Selecting a crystal by static permittivity from crystals that contain potassium

Which of 8 crystals that contain potassium has a static permittivity of 11.61, within 0.20? We calculate the static permittivity for one candidate at a time with PBE in the unnamed plane-wave code. The table below collects the band gap of the candidates from earlier calculations.

| candidate | band gap (eV) |
|---|---|
| K2NaAlAsP (Ima2) | 1.243 |
| KYS2 (R-3m) | 2.359 |
| CsRb3K2Br6 (Cmmm) | 3.917 |
| K4Na2Al2As3P (Cm) | 1.130 |
| KZnF3 (cubic perovskite) | 3.713 |
| K3PSe2S2 (Fmm2) | 2.146 |
| KGaF4 (I-4m2) | 5.251 |
| KBrO3 (R3m) | 3.992 |

The search draws on earlier results for crystals that contain potassium, which show that a larger band gap mostly comes with a lower static permittivity.

1. We start with K3PSe2S2, which gives 8.00.
2. Too low, so we turn to K4Na2Al2As3P, whose band gap of 1.130 eV is smaller. It gives 12.21.
3. We next calculate K2NaAlAsP, whose band gap of 1.243 eV lies nearest to the estimate of about 1.275 eV from a straight line through the last two results. It gives 11.97.

This concludes the search with no crystal found. The data collected so far, together with the rule that steers the search, require band gap between 1.243 eV and 2.146 eV for a crystal at 11.61. None of the remaining candidates meets this condition. The closest case is that of K2NaAlAsP, at 11.97, and the search stops after three runs.